Searching crystals of space group C222 for a target band gap

To find a band gap of 2.131 eV within 0.200 eV among 10 crystals of space group C222, the candidates are calculated one by one with PBE in SIESTA.

The table below lists the mean nearest-neighbour distance of every candidate, taken from earlier calculations.

```
candidate  mean nearest-neighbour distance (Å)
Si2SnO6                                   1.67
HfTi2SiO8                                 1.89
ZrSi2O6                                   1.67
Cr8CN3                                    1.92
Ta2NbGe6                                  2.69
HfSi2O6                                   1.67
TiAl8Ag3                                  2.74
TiSi2O6                                   1.66
Ta2NbSi6                                  2.59
ZrGe2O6                                   1.80
```

For crystals of space group C222, earlier results indicate that the mean nearest-neighbour distance and the band gap mostly move in opposite directions: a larger mean nearest-neighbour distance tends to accompany a smaller value of band gap. The choice of candidates follows this.

Starting with TiSi2O6, the band gap is found to be 4.125 eV. The result lies above the target. The search therefore moves to Cr8CN3, whose mean nearest-neighbour distance is larger at 1.92 Å, and obtains 0.000 eV. A linear estimate from the last two results puts the target near a mean nearest-neighbour distance of 1.79 Å. The nearest remaining candidate is ZrGe2O6 (1.80 Å), which yields 3.727 eV. The last two results, joined by a straight line, point to a mean nearest-neighbour distance of about 1.85 Å. HfTi2SiO8, with 1.89 Å, is the closest remaining candidate and gives 2.152 eV. This crystal fulfils the condition, which concludes the search.